**Which of the crystals of three elements has the minimum direct gap I need**

I looked for a crystal among 10 crystals of three elements with a minimum direct gap of 0.404 eV, give or take 0.100 eV. Each candidate was calculated in turn with r2SCAN+D3(BJ) in GPAW. All structures come from an earlier relaxation with PBEsol. The candidates, with their known mean atomic mass:

```
candidate  structure  mean atomic mass (u)
Cu4BrCl3        P3m1                 55.05
Cu5AuBr6        P3m1                 82.84
AlAgO2          R-3m                 41.71
Li2SO4          Cmcm                 15.71
Na5Br4F       I4/mmm                 45.36
Cs2HF           R-3m                 71.46
Al3AsP2         Imm2                 36.30
Ga3AsP2        I-4m2                 57.67
RbInH4         I-4m2                 34.05
Si2CN4        P2_1/m                 17.74
```

In earlier results for crystals of three elements, the minimum direct gap is mostly smaller when the mean atomic mass is higher. This trend guides the choice.

The search starts at RbInH4, whose minimum direct gap is 3.892 eV. To bring the value down I chose Cu5AuBr6, with a higher mean atomic mass (82.84 u). It gives 0.437 eV. This crystal is the match, and the search is finished after two runs.